Finding a suitable band gap among crystals of two elements

We have 8 crystals of two elements and want one with a band gap of 1.942 eV, within 0.090 eV. The band gap is calculated for one candidate at a time, with revPBE+D3 using GPAW. Before these calculations, the structures had been relaxed with another method, PBE.

Each candidate's mean atomic mass is known in advance. The values are as follows.

| candidate | structure | mean atomic mass (u) |
|---|---|---|
| Cu2Te | Imm2 | 84.9 |
| In2O3 | C2/m | 55.5 |
| Ge3N4 | Fd-3m | 39.1 |
| GaP | wurtzite | 50.3 |
| Mg3Sn | Cmmm | 47.9 |
| Ga2O3 | C2/m | 37.5 |
| ZnS | zinc blende | 48.7 |
| Si3N4 | P6_3/m | 20.0 |

In earlier results for crystals of two elements, the mean atomic mass and the band gap have mostly moved in opposite directions, so that a higher mean atomic mass usually means a smaller band gap. We follow this pattern when choosing the next candidate. The search starts with Mg3Sn, which gives 0.000 eV. As the value falls short of the target, a crystal with a lower mean atomic mass is chosen next. This is Si3N4, at 20.0 u, and the result is 4.304 eV. Joining the last two results with a straight line points to a mean atomic mass near 35.3 u. The closest remaining candidate is Ga2O3, at 37.5 u, which yields 2.061 eV. A linear estimate from the two most recent results suggests a mean atomic mass of roughly 38.4 u. The closest candidate left is Ge3N4, at 39.1 u, which yields 1.912 eV. This matches the target within the tolerance, so this crystal is the one we were looking for.